Choice of biaxial strain in the (001) plane for a target band gap in Mg5ZnO6 (C2/m)

For Mg5ZnO6 (C2/m), the band gap is to be brought to 3.518 eV, within 0.020 eV, by choice of biaxial strain in the (001) plane. Each run is a calculation with PBE in VASP. Admissible settings: -2, -1, 0, +1 and +2 %. No intermediate values can be computed.

A first calculation at +2 % returns 3.154 eV. The first run used a setting at one end of the range, and its value was too low. Only settings on one side remain, so the next run uses +1 %. It gives 3.268 eV. From the last two runs, a straight line puts the target near -1.2 %. Taking the closest setting, -1 %, gives 3.482 eV. Since the last step fell short, -2 % is tried next. The result is 3.581 eV. Between -2 % and -1 % there is no further setting, and the target 3.518 eV falls between their results. Neither is within the tolerance. The best available setting is -1 %, which gives 3.482 eV. Interpolating linearly gives an estimate of about -1.4 %.